The task is to find the biaxial strain in the (001) plane at which NiCu3 (Pmmm) has a volume per atom of 11.27 Å³, within 0.02 Å³. I use MEAM in LAMMPS 22 Jul 2025 for the calculations. Runs are available at -3.6, -2.4, -1.2 and 0 % and at no other setting.

Starting at 0 %, I obtain 11.57 Å³. With the value too high, I look at what we know: stretching a crystal usually gives it more volume. This points me to −1.2 %, and that run gives 11.41 Å³. I fit a straight line to the last two runs and read off about −2.3 %. The run at −2.4 %, the nearest available setting, gives 11.27 Å³. This meets the target of 11.27 Å³ within the tolerance, and the search stops.